Biaxial strain in the (0001) plane and the strain normal to the plane of CuScO2 (P6_3/mmc)

At which biaxial strain in the (0001) plane does the strain normal to the plane of CuScO2 (P6_3/mmc) reach −0.24 %, within 0.05 %? Calculations with rigid-ion Morse in LAMMPS 22 Jul 2025 answer this. The calculations can be done at -1.6, -0.8, +0.8 and +1.6 % only.

A first run at −1.6 % gives 0.52 %. The current result is too high. Because a crystal that is stretched in a plane usually gets thinner across it, the search turned to −0.8 %, which gave 0.26 %. The last two runs suggest, on a straight line, about +0.74 %. So the next run is at +0.8 %, the nearest setting. It gives −0.25 %. This meets the target of −0.24 % within the tolerance. The search ends after three runs.